This search concerns In2SeS (R3m) and its volume per atom. The target is 29.936 Å³, with a tolerance of 0.040 Å³. The setting to vary is the biaxial strain in the (0001) plane, and the runs use optB88-vdW in SIESTA. We can run calculations at the following settings only: -0.75, 0, +0.75 and +1.5 %.

At 0 %, the first run gives 29.441 Å³. The current value is too low. From physics, stretching a crystal usually gives it more volume. The search therefore moves to +0.75 %. This run gives 29.693 Å³. A straight line through the two latest runs suggests about +1.47 %. The run is made at +1.5 %, the closest available setting. It gives 29.937 Å³. The result lies within the tolerance. The search took three runs in total.